Which of these 14 crystals of two elements has a transverse speed of sound of 3.614 km/s, within 0.080 km/s? We find out by running MACE-MPA-0 in MACE on one candidate at a time. Earlier calculations already give the mean nearest-neighbour distance of each candidate, so we list them here.

```
candidate           mean nearest-neighbour distance (Å)
PbO (rock salt)                                   2.637
SiGe9 (R3m)                                       2.454
Si9Ge (R3m)                                       2.369
In3Au (Immm)                                      2.974
LaGa3 (Cu3Au type)                                3.161
Co3Cu (Pmmm)                                      2.472
Ge5Pb (P3m1)                                      2.521
InTe (rock salt)                                  3.148
CrN (rock salt)                                   2.053
CrN (I4/mmm)                                      2.053
Al3Te4 (Fd-3m)                                    2.726
ZrRh (CsCl type)                                  2.861
Fe3Ni5 (Pm)                                       2.498
Al5Co3 (Im-3m)                                    2.525
```

Here the mean nearest-neighbour distance helps us. For crystals of two elements, earlier results show that a larger mean nearest-neighbour distance mostly means a lower transverse speed of sound, so we pick candidates accordingly.

We try InTe first and find 1.524 km/s. That lands too low. We choose Si9Ge, which has a smaller mean nearest-neighbour distance of 2.369 Å, and get 4.285 km/s. A straight line through the last two results aims at a mean nearest-neighbour distance near 2.558 Å. So we run Al5Co3, whose mean nearest-neighbour distance of 2.525 Å is the closest left, and get 3.633 km/s. That is the one we want, so we stop the search after three runs.